At which strain along [111] under uniaxial stress does the density of Si3SnC4 (P-43m) reach 4.432 g/cm³, within 0.004 g/cm³? Runs with GFN1-xTB in tblite answer this. The choice is limited to -1.6, -0.8, 0, +0.8 and +1.6 %, since calculations are possible at these settings and at no others.

The search begins at 0 %, with a result of 4.454 g/cm³. It is known that stretching a crystal usually lowers its density. Because the current value is too high, the next run used +1.6 % and obtained 4.410 g/cm³. By a straight line through the last two runs, the target lies at about +0.80 %. Taking the nearest setting, +0.8 %, the result is 4.432 g/cm³. Since the result is within the tolerance, the search ends.